Target: a formation energy of -2.47 eV/atom, within 0.10 eV/atom. The candidates are 17 crystals that contain zirconium. We run SevenNet-0 calculations in SevenNet, one crystal after another.

Earlier calculations give the mean nearest-neighbour distance of each candidate. The table below lists them.

\begin{tabular}{lrr}
\hline
candidate & structure & mean nearest-neighbour distance (Å) \\
\hline
Ca2ZrTiO6 & R3m & 2.052 \\
Sr2ZrPbO6 & C2/m & 2.204 \\
ZrN & rock salt & 2.308 \\
ZrSi4Ge4SnC2 & Pmm2 & 2.208 \\
Zr3Co3SiGe2 & P-6 & 2.541 \\
ZrHf2SnO8 & I-42m & 2.048 \\
ZrCoP & half-Heusler & 2.481 \\
ZrHfO4 & P-4m2 & 2.080 \\
SrZrRu6Si4 & P6/mmm & 2.543 \\
ZrSi2GeO8 & C2/m & 1.835 \\
ZrHfPt6B & P4mm & 2.478 \\
Zr4Hf2P5C & P3m1 & 2.560 \\
ZrHfTi2O8 & I-4 & 1.909 \\
SrZrAl2O6 & P4/mmm & 2.000 \\
Zr2Hf3N5 & C2/m & 2.253 \\
ZrNi2Sb & Heusler & 2.735 \\
BaSrZr2O6 & R3m & 2.238 \\
\hline
\end{tabular}

The choice is guided by earlier results for crystals that contain zirconium. They show that a larger mean nearest-neighbour distance mostly comes with a higher formation energy.

We start with SrZrAl2O6. The result is -2.94 eV/atom. This is too low. So we pick a crystal with a larger mean nearest-neighbour distance: ZrHfO4, at 2.080 Å. It gives -3.43 eV/atom. The rule of thumb fails for ZrHfO4. Its result moved away from the target, so the mean nearest-neighbour distance is not the whole story. Since the value is too low, we look for a larger mean nearest-neighbour distance. ZrN has 2.308 Å. It gives -1.71 eV/atom. A straight line through the last two points hits the target near a mean nearest-neighbour distance of 2.207 Å. The best remaining match is ZrSi4Ge4SnC2, at 2.208 Å. Its result is 0.17 eV/atom. Against expectation, ZrSi4Ge4SnC2 lands further from the target. Other factors besides the mean nearest-neighbour distance play a role. Since the value is too high, we look for a smaller mean nearest-neighbour distance. Sr2ZrPbO6 has 2.204 Å. It gives -2.50 eV/atom. The result is close enough to the target. So this crystal is the one we wanted.